Selecting from crystals that contain zinc by their effective electron masses

The task is to find, among 9 crystals that contain zinc, one whose effective electron mass is 0.339 mₑ within 0.009 mₑ. Candidates are calculated one by one with PBE, using GPAW. The crystal structures had been relaxed beforehand with PBEsol.

Earlier calculations give the band gap of each candidate, as listed in the following table.

```
candidate,structure,band gap (eV)
CsZnPS4,I-4,2.616
Zn2CdTeS2,P3m1,0.359
MgZnGa4O8,F-43m,2.936
MgZnSe2,P3m1,1.673
ZnAlGaO4,Imma,3.264
ZnPbS2,P-4m2,0.636
ZnAl4CdO8,F-43m,3.272
ZnCdHg2S4,Pm,0.449
Mg3Zn2CdSe6,P31m,1.590
```

Previous results for crystals that contain zinc indicate that a larger band gap mostly comes with a larger effective electron mass. Candidates are chosen with this in mind.

The search starts with CsZnPS4. Its effective electron mass is 1.447 mₑ. With the last value too high, Zn2CdTeS2 is taken next, as its band gap (0.359 eV) is smaller. The calculation yields 0.115 mₑ. A straight line through the last two results puts the target at a band gap of about 0.739 eV. Of the crystals left, ZnPbS2 comes nearest, at 0.636 eV, and gives 0.339 mₑ. Here the target of 0.339 mₑ is met, and the crystal in question has been found after three runs.